The task is to pick from 13 crystals that contain potassium one whose transverse speed of sound is 1.338 km/s, to within 0.080 km/s. I run PBEsol calculations in VASP for one candidate after another. For every candidate the mean atomic mass is known beforehand:

| candidate | structure | mean atomic mass (u) |
|---|---|---|
| K2Y2S3O | Pm | 46.02 |
| KNaSb2O6 | R3 | 40.16 |
| K2BaGeO4 | I-4 | 44.02 |
| K4Li4Te3S | I4mm | 49.92 |
| KLiS | P6_3/mmc | 26.03 |
| CsKSnCl6 | F-43m | 55.94 |
| CsK3H4 | Pm-3m | 31.78 |
| KSbO3 | R-3 | 41.77 |
| KLaTi2O6 | P4/mmm | 36.97 |
| K2HCl | P4/mmm | 28.66 |
| K3NaBr4 | Pm-3m | 57.49 |
| K3Bi | P6_3/mmc | 81.57 |
| K8SeS3 | Pm-3m | 40.66 |

I choose using a trend from earlier results for crystals that contain potassium: where the mean atomic mass is higher, the transverse speed of sound is mostly lower.

1. First I calculate K4Li4Te3S: 2.077 km/s.
2. To bring the value down I need a higher mean atomic mass, so I calculate K3NaBr4 (57.49 u) and find 1.740 km/s.
3. The value is too high, so the next candidate is K3Bi, with a higher mean atomic mass of 81.57 u. It yields 1.391 km/s.

With this I have found the crystal for the target of 1.338 km/s after three runs.